The question addressed was at which strain along [111] under uniaxial stress the density of TiN (rock salt) attains 5.402 g/cm³, within 0.004 g/cm³. It was answered by TPSS calculations performed with VASP 6.6.1. Runs are available at -3.6, -2.4, -1.2 and 0 % only.

The first run, at 0 %, gave 5.372 g/cm³. So far the result is too low. It is known that stretching a crystal usually lowers its density. Accordingly, −1.2 % is chosen as the next setting, and 5.402 g/cm³ is obtained. The target of 5.402 g/cm³ is thus met within the tolerance, and the search is ended after two runs.